One at a time, 11 crystals of space group I4/mmm are examined with vdW-DF-cx in VASP to find a crystal whose volume per atom comes to 10.7 Å³, within 0.5 Å³. The table below gives the known mean atomic mass of every candidate.

```
candidate	mean atomic mass (u)
BaMn2In2	95.4
Cu3Si	54.7
Sc2AlN3	26.5
LaPd2As2	100.3
BaPt2B2	109.8
BaMn2Pb2	132.3
BaIr2B2	108.7
Cu3Ge	65.8
BaMn2Sn2	96.9
LaPd2P2	82.7
Cu3Sn	77.3
```

Among crystals of space group I4/mmm, previous calculations indicate that a higher mean atomic mass usually goes with a larger volume per atom. This trend informs which candidate to examine next.

Beginning with LaPd2P2, the volume per atom is found to be 17.3 Å³.

The result exceeds the target, and the search turns to a lower mean atomic mass. The choice is Cu3Ge, at 65.8 u, which yields 12.4 Å³.

A linear estimate from the last two results gives a mean atomic mass of about 59.9 u. Cu3Si is nearest among those left. Its mean atomic mass is 54.7 u, and it gives 11.7 Å³.

Linear estimation gives a mean atomic mass of about 38.8 u for the target. Among the candidates left, Sc2AlN3 lies nearest at 26.5 u, and its result is 10.4 Å³.

With this value close to 10.7 Å³, the search has found its crystal after four runs.